We look for a crystal among 11 crystals of space group I-4m2 with a band gap of 4.70 eV, to within 0.20 eV. Each run covers one candidate, with LAK in VASP 6.6.1.

The table lists the mean nearest-neighbour distance of each candidate as obtained in earlier calculations.

| candidate | mean nearest-neighbour distance (Å) |
|---|---|
| Hf2TiSiO8 | 1.79 |
| Y2ScInN4 | 2.34 |
| Ta2Ge2SnC | 2.39 |
| Ga2In3As5 | 2.60 |
| Y2CuPSe2 | 2.64 |
| La2H2C | 2.42 |
| ZrHfO4 | 2.07 |
| GeSn | 2.90 |
| Ga2BP3 | 2.22 |
| TaGe | 2.61 |
| Mg5SeS4 | 2.47 |

Earlier results show that for crystals of space group I-4m2 the mean nearest-neighbour distance and the band gap mostly move in opposite directions: a larger mean nearest-neighbour distance, a smaller band gap. The choice follows this rule.

The first candidate is Y2CuPSe2, with a band gap of 0.92 eV. The result is below the target, so the next candidate has a smaller mean nearest-neighbour distance. ZrHfO4, at 2.07 Å, gives 4.69 eV. This crystal fits the target within tolerance, so the search stops here.